The strain along [1-100] under uniaxial stress at which Ge3N4 (P6_3/m) reaches a target minimum direct gap

We determine the strain along [1-100] under uniaxial stress for which the minimum direct gap of Ge3N4 (P6_3/m) equals 3.721 eV within 0.005 eV, and we do so by running HSE06@PBE calculations in GPAW. We first relax all structures with PBEsol and then carry out the calculations on them. Only the settings -2.25, -1.5, -0.75 and 0 % are open to us for calculations.

At 0 %, our first run yields 3.631 eV.

I start at one end of the range, and the result falls short. This leaves settings on one side only. With -0.75 %, the value becomes 3.668 eV.

A linear estimate from the last two points puts the target at about -1.82 %. The closest setting available is -1.5 %, and it yields 3.701 eV.

Drawing a straight line through the last two results, we place the target at about -1.95 %. At -2.25 %, the nearest setting we can use, the result is 3.724 eV.

This meets the target of 3.721 eV within the tolerance, and the search finishes after four runs.